I tried to identify which of 9 crystals of space group P3m1 has a band gap matching 5.61 eV within 0.20 eV. For this I ran PBE0@PBE calculations in GPAW, one candidate at a time. The atomic positions and cell shapes come from a relaxation that I had done before with PBEsol. Since the mean atomic mass was already available for all candidates, I collected it in this table.

```
candidate   mean atomic mass (u)
Al5In3N8                      37
Mg2ZnCdTe4                    92
SiGe                          50
Mg2ZnCdSe4                    68
Mg2ZnCdS4                     44
AlIn4BN6                      48
Mg2ZnCdO4                     36
Mg4SiGeO8                     23
ZrSi2SnO8                     33
```

Earlier results for crystals of space group P3m1 show that those with a higher mean atomic mass mostly have a smaller band gap. I used this to guide my choice.

For Al5In3N8, the first candidate, I got a band gap of 2.12 eV. To bring the result up, I went to Mg4SiGeO8, which has a lower mean atomic mass (23 u). Its result was 6.58 eV. Using the last two results for a linear estimate, I expected the target at a mean atomic mass of about 26 u. Among the remaining crystals, ZrSi2SnO8 with 33 u was the nearest, and its result was 5.68 eV. This crystal matches the target of 5.61 eV within the tolerance, which ended my search.